Screening crystals of the WC type for a target mean nearest-neighbour distance

We looked for a crystal with a mean nearest-neighbour distance of 2.43 Å, give or take 0.04 Å, among 12 crystals of the WC type. Candidates were calculated one by one with MACE-MPA-0 in MACE.

For each candidate, the mean atomic mass is already available:

| candidate | mean atomic mass (u) |
|---|---|
| ZrN | 53 |
| InAg | 111 |
| HfN | 96 |
| ScN | 29 |
| NbP | 62 |
| ZrHf | 135 |
| CrN | 33 |
| AgSn | 113 |
| NiAu | 128 |
| MnCo | 57 |
| MoP | 63 |
| TiN | 31 |

Since earlier results for crystals of the WC type show a higher mean atomic mass mostly going with a larger mean nearest-neighbour distance, the search follows that pattern when choosing candidates.

The search begins with InAg, at 2.98 Å.

Since that is too high, we pick ZrN, whose mean atomic mass is lower at 53 u. Its result is 2.32 Å.

A linear estimate from the last two results points to a mean atomic mass of about 63 u. The closest remaining candidate is MoP, at 63 u, and it gives 2.44 Å.

So this is the crystal we were looking for.